Selecting among crystals that contain zinc by maximum zone-centre phonon frequency without LO shift

Target: a maximum zone-centre phonon frequency without LO shift of 158.9 cm⁻¹, within 20.0 cm⁻¹, among 10 crystals that contain zinc. Each candidate is calculated with MACE-MPA-0 in MACE 0.3.16, one after the other. Earlier calculations give the mean nearest-neighbour distance of each candidate, listed below.

```
candidate   structure  mean nearest-neighbour distance (Å)
Ba2ZnHgO4      P4/mmm                                 2.20
MnZnAl9Mo       P-6m2                                 2.63
ZnSb2            Pa-3                                 2.79
TiZn2Ni       Heusler                                 2.60
MnZnSe2         P-6m2                                 2.54
Zn2HgSe2S        Imm2                                 2.48
Zn2CdCuO4          Pm                                 2.01
ZnAl2O4        spinel                                 1.94
ZnCu2SiO4       P-3m1                                 1.87
MgZnSi2Sb4        I-4                                 2.65
```

In crystals that contain zinc, the maximum zone-centre phonon frequency without LO shift is mostly lower when the mean nearest-neighbour distance is larger, as earlier results show. The search uses this trend to pick candidates.

First calculated is Zn2HgSe2S. Its maximum zone-centre phonon frequency without LO shift comes out as 255.9 cm⁻¹. The result lies above the target. Next is MnZnAl9Mo, whose mean nearest-neighbour distance of 2.63 Å is larger, and the calculation gives 302.1 cm⁻¹. The result for MnZnAl9Mo moved away from the target, against the rule of thumb, so mean nearest-neighbour distance is not all that counts. The search continues. To lower the result, the search moves to a larger mean nearest-neighbour distance, choosing ZnSb2 (2.79 Å). Its result is 153.3 cm⁻¹. The result is close enough to the target, and the search stops at this crystal.